The question is which of 8 crystals of space group Cm reaches a formation energy of -0.2231 eV/atom within 0.0500 eV/atom. Each candidate gets its own rVV10 calculation in the unnamed plane-wave code.

I list the volume per atom of each candidate here, as known from earlier calculations.

| candidate | volume per atom (Å³) |
|---|---|
| Al2B4AsN5 | 12.9 |
| ZrHf2Se4S2 | 24.9 |
| TaWMoS6 | 18.9 |
| Sn2TeSeS2 | 26.9 |
| In2B4AsN5 | 15.0 |
| AlGa2InO6 | 11.5 |
| Bi2Te2Se | 34.6 |
| Ga2B4AsN5 | 13.4 |

For crystals of space group Cm, earlier results suggest that the formation energy is mostly higher when the volume per atom is larger. I pick the next candidate with this in mind.

The first candidate is Al2B4AsN5, and its formation energy comes out as -0.7762 eV/atom. Too low, so I move to a larger volume per atom and pick TaWMoS6 (18.9 Å³). The result is -1.0083 eV/atom. With TaWMoS6 the value went the wrong way, contrary to the rule of thumb. The volume per atom alone does not decide it, and I go on. To bring the value up I go to a larger volume per atom: Sn2TeSeS2 at 26.9 Å³ gives -0.2929 eV/atom. That is too low, so I take a crystal with a larger volume per atom: Bi2Te2Se, with 34.6 Å³. It gives -0.2499 eV/atom. This is the crystal I was looking for.